The question is which of 13 crystals of two elements has a mean nearest-neighbour distance of 2.169 Å, within 0.030 Å. The mean nearest-neighbour distance is calculated with MACE-MPA-0 in MACE, for one candidate at a time. The following table gives the mean atomic mass of every candidate. This property is known in advance.

<table>
<tr><th>candidate</th><th>structure</th><th>mean atomic mass (u)</th></tr>
<tr><td>SiGe</td><td>P6_3mc</td><td>50</td></tr>
<tr><td>PtRh2</td><td>R32</td><td>134</td></tr>
<tr><td>Ge7C</td><td>P-43m</td><td>65</td></tr>
<tr><td>CdS</td><td>P6_3mc</td><td>72</td></tr>
<tr><td>CdSe</td><td>wurtzite</td><td>96</td></tr>
<tr><td>CaNi2</td><td>cubic Laves</td><td>52</td></tr>
<tr><td>ZrNi3</td><td>Cu3Au type</td><td>67</td></tr>
<tr><td>GaN</td><td>WC type</td><td>42</td></tr>
<tr><td>HfC2</td><td>P6/mmm</td><td>68</td></tr>
<tr><td>ScNb2</td><td>P6_3/mmc</td><td>77</td></tr>
<tr><td>CaSe2</td><td>I4/mmm</td><td>66</td></tr>
<tr><td>Nb2O5</td><td>C2/m</td><td>38</td></tr>
<tr><td>NiAg3</td><td>I4/mmm</td><td>96</td></tr>
</table>

The choice is guided by earlier results. For crystals of two elements, those with a higher mean atomic mass mostly show a larger mean nearest-neighbour distance.

1. PtRh2 is the first candidate. Its mean nearest-neighbour distance is 2.724 Å.
2. This lies above the target. A crystal with a lower mean atomic mass is tried next: CdSe, at 96 u. The result is 2.696 Å.
3. This is too high. So the next candidate should have a lower mean atomic mass. It is CaNi2, with a mean atomic mass of 52 u. It gives 2.687 Å.
4. The value is too high. So the search moves to a lower mean atomic mass. The next candidate is Nb2O5 (38 u), which gives 1.882 Å.
5. A linear estimate from the last two results places the target near a mean atomic mass of 43 u. The closest remaining candidate is GaN (42 u). It gives 2.171 Å.

The value is close enough to 2.169 Å. This crystal is therefore the answer.